Using SevenNet-l3i5 in SevenNet, candidates among 11 crystals that contain phosphorus are calculated one by one until one has a bulk modulus within 5 GPa of 73 GPa.

For each candidate, earlier calculations provide the formation energy:

| candidate | structure | formation energy (eV/atom) |
|---|---|---|
| Al2In2Sb3P | Pmm2 | −0.19 |
| Ta2VWP4 | P3m1 | −0.82 |
| Al2BiP | R-3m | −0.09 |
| Nb4As3P | C2 | −0.76 |
| Al7SbAs2P4 | Cm | −0.51 |
| In2SbP | R3m | −0.13 |
| Mg2SnPF3 | P4/mmm | −1.88 |
| MoP2 | C2/m | −0.59 |
| Ga6Sb3As2P | P31m | −0.21 |
| ZrNiP | P-62m | −1.10 |
| In8As3P5 | Pm | −0.23 |

Earlier results for crystals that contain phosphorus show that those with a higher formation energy mostly have a lower bulk modulus. This guides the choice of the next candidate.

Candidate one, Ta2VWP4, has a bulk modulus of 215 GPa. To bring the value down, In2SbP is taken next, since its formation energy is higher (−0.13 eV/atom). The result is 43 GPa. Next comes In8As3P5, whose formation energy of −0.23 eV/atom is nearest to −0.25 eV/atom, where a straight line through the last two results reaches the target. It gives 53 GPa. Below the target: a lower formation energy is needed, and Al7SbAs2P4, at −0.51 eV/atom, gives 70 GPa. Match found. The search is complete after four runs.